Here there are 11 niobium-doped crystals that contain aluminium, and the goal is the one whose change in volume per atom comes to 0.28 %, within 0.05 %. Each candidate is calculated separately with r2SCAN, using the unnamed code. Here is the distance to the site's neighbours for each candidate, taken from earlier calculations:

```
candidate,crystal structure,defect,mean distance to neighbours (Å)
Ti3AlC,Pm-3m,"Nb-doped, cell of 40 atoms",2.16
Al5Mo,R-3c,"Nb-doped, cell of 48 atoms",2.80
Ti2AlN,P6_3/mmc,"Nb-doped, cell of 32 atoms",2.16
V3Al2WC2,P3m1,"Nb-doped, cell of 32 atoms",2.13
AlN,wurtzite,"Nb-doped, cell of 48 atoms",2.10
Al,Immm,"Nb-doped, cell of 48 atoms",2.81
TiAl3,Cu3Au type,"Nb-doped, cell of 32 atoms",2.81
TaAl3,I4/mmm,"Nb-doped, cell of 36 atoms",2.82
TiAlCu2,Heusler,"Nb-doped, cell of 32 atoms",2.64
TiAl,C2/m,"Nb-doped, cell of 36 atoms",2.86
Ti2AlC,P6_3/mmc,"Nb-doped, cell of 32 atoms",2.15
```

Among earlier results for niobium-doped crystals that contain aluminium, those with a larger distance to the site's neighbours mostly have a smaller change in volume per atom, so that is what guides the choice here.

We start with Nb-doped Al5Mo, and its change in volume per atom comes out as 0.63 %. The value lies above the target. A crystal with a larger distance to the site's neighbours should help, so Nb-doped TiAl (2.86 Å) is next, giving 0.27 %. That matches the target of 0.28 %, so this is the crystal the search was after.